Out of 14 crystals that contain arsenic, we want the one with an effective hole mass of 1.09 mₑ within 0.03 mₑ. The effective hole mass comes from r2SCAN+D4 calculations in VASP, done candidate by candidate. From earlier calculations we already know the band gap of every candidate. Here they are:

| candidate | structure | band gap (eV) |
|---|---|---|
| Al5GaAs5P | Cm | 1.72 |
| Al4GaInAs6 | C222 | 1.77 |
| AlAs | wurtzite | 2.12 |
| CdAs2 | I4_122 | 0.61 |
| AlInAsP | Pmm2 | 1.48 |
| Ag6AsPO6 | R3 | 1.71 |
| GaAs | wurtzite | 1.03 |
| MgSiAs2 | Pna2_1 | 1.77 |
| Ag3AsO3 | R3c | 2.10 |
| Al2Ga3As5 | R3m | 1.40 |
| AlB2AsP2 | I-4m2 | 0.87 |
| Al4SbAs3 | Amm2 | 1.11 |
| Al2GaAs2P | Imm2 | 1.77 |
| Al2SbAs | P3m1 | 0.79 |

For crystals that contain arsenic, earlier results show an effective hole mass that is mostly larger where the band gap is larger. We let this guide which candidate to try.

We start with AlInAsP, which gives 0.23 mₑ. The result is below the target. We move to a larger band gap and pick Ag3AsO3 (2.10 eV), which gives 1.08 mₑ. That is within the tolerance, so this is the crystal we were looking for.